## Looking for a crystal with a chosen band gap among crystals of space group C2/c

Among 10 crystals of space group C2/c, I searched for the one whose band gap is 1.9 eV, with a tolerance of 0.1 eV. I calculated the band gap for each candidate in turn using PBE in Quantum ESPRESSO.

Before calculating anything, I listed the known mean atomic mass of every candidate.

```
candidate  mean atomic mass (u)
BiSbO4                       66
Ca3Al2N4                     26
K2GeO3                       33
Ca3Ga2N4                     35
LiAuS2                       67
Ag2CO3                       46
LiNbO3                       30
Al2Ge2O7                     28
Ta3WC4                       97
Ca3In2N4                     45
```

Among crystals of space group C2/c, a higher mean atomic mass mostly goes with a smaller band gap, according to earlier results. This helped me decide which candidate to try. My first calculation was for LiAuS2, with a result of 0.3 eV. Since the result was below the target, I moved to a lower mean atomic mass and tried K2GeO3 (33 u), which gave 2.6 eV. From a linear estimate based on the last two results, the target should lie near a mean atomic mass of 43 u. The closest remaining candidate was Ca3In2N4, at 45 u, which gave 0.8 eV. A straight line through the last two results puts the target at a mean atomic mass of about 38 u. Of the candidates left, Ca3Ga2N4 (35 u) comes nearest, and it gave 1.9 eV. I found that Ca3Ga2N4 reaches 1.9 eV, which meets the target, so the search ended here after four runs.